**Matching a target mean nearest-neighbour distance within crystals of two elements**

Using r2SCAN in the unnamed plane-wave code, I calculate the mean nearest-neighbour distance of 10 crystals of two elements one at a time until one reaches 2.544 Å within 0.020 Å.

For every candidate, the mean atomic mass is known in advance and given below.

```
candidate    structure  mean atomic mass (u)
InP        zinc blende                 72.90
ZrSe2         fluorite                 83.06
Nb3Ag             Cmmm                 96.65
InAg3           I4/mmm                109.61
PtPb         NiAs type                201.14
HfPb2             Cmcm                197.63
LiIn2        CdI2 type                 78.86
Al2Cu            P-3m1                 39.17
W2P3             P-6m2                 92.12
NbGa2           P6_222                 77.45
```

In earlier results for crystals of two elements, the mean nearest-neighbour distance was mostly larger when the mean atomic mass was higher. This guides the search. For ZrSe2, the first candidate, the mean nearest-neighbour distance comes out as 2.851 Å. Above the target. A crystal with a lower mean atomic mass comes next, Al2Cu with 39.17 u, giving 2.554 Å. This crystal meets the target, and I end the search.